## Among crystals that contain copper, a crystal with the wanted longitudinal speed of sound

Goal: find, among 11 crystals that contain copper, a crystal whose longitudinal speed of sound is 4.77 km/s give or take 0.07 km/s. Method: r2SCAN, code: VASP, one crystal per run.

From earlier calculations we already know the mean nearest-neighbour distance of every candidate. Here they are:

```
candidate    structure  mean nearest-neighbour distance (Å)
ZrCdCu2Se4       I-42m                               2.4787
Cu2HgBr4         I-42m                               2.4793
GaInCu2Se4         I-4                               2.4416
NbCu3S4          I-42m                               2.2922
CuSbN2           I-42d                               2.0432
Cu3AsSe4         P-43m                               2.3950
Mg2AlCuTe4       I-42m                               2.6663
Al3CuAs2Te2      P-4m2                               2.5064
TlCuTe2          P-4m2                               2.6671
InCuSeS           Pmm2                               2.3890
InCuSe2          I-42d                               2.4725
```

For crystals that contain copper, earlier results show a longitudinal speed of sound that is mostly lower where the mean nearest-neighbour distance is larger. We let this guide which candidate to try.

For TlCuTe2, the first candidate, the longitudinal speed of sound is 3.10 km/s. That is too low, so next we take a crystal with a smaller mean nearest-neighbour distance: NbCu3S4, whose mean nearest-neighbour distance is 2.2922 Å. It gives 4.97 km/s. The linear estimate says a mean nearest-neighbour distance of about 2.3323 Å. We pick InCuSeS, whose mean nearest-neighbour distance of 2.3890 Å is the closest available, and obtain 4.39 km/s. End of search, three runs in total. To reach 4.77 km/s, the crystal would need a mean nearest-neighbour distance between 2.2922 Å and 2.3890 Å, as both the results and the search rule indicate. None of the remaining untried candidates lies there. The closest value we obtained was 4.97 km/s, for NbCu3S4.